Which of 12 crystals of space group P6_3mc has a bulk modulus of 133 GPa, within 8 GPa? We answer this by calculating the bulk modulus with SevenNet-l3i5 in SevenNet 0.13.0, one candidate after the other. For each candidate, the formation energy is already available from earlier calculations. The values are as follows.

| candidate | formation energy (eV/atom) |
|---|---|
| Mg3Te2Se | -0.9876 |
| Mg2Hf3O8 | -3.2096 |
| CaCdGeP2 | -0.4259 |
| ScCdGe | -0.3835 |
| ZnO | -1.4367 |
| TiSiC2 | -0.1315 |
| TiSiO4 | -2.9056 |
| ZrSiC2 | 0.0780 |
| Zn3Te2Se | -0.5304 |
| VSiC2 | 0.0169 |
| ZrHfVRe3 | -0.4017 |
| MoSiC2 | 0.1976 |

To choose the next candidate, the workflow relies on earlier results for crystals of space group P6_3mc: in these, a higher formation energy mostly comes with a higher bulk modulus.

Our first calculation, for TiSiO4, gives a bulk modulus of 105 GPa. The result is below the target. We move to a crystal with a higher formation energy, ZnO at -1.4367 eV/atom, and obtain 134 GPa. That settles it after two runs: this crystal is the one we were looking for.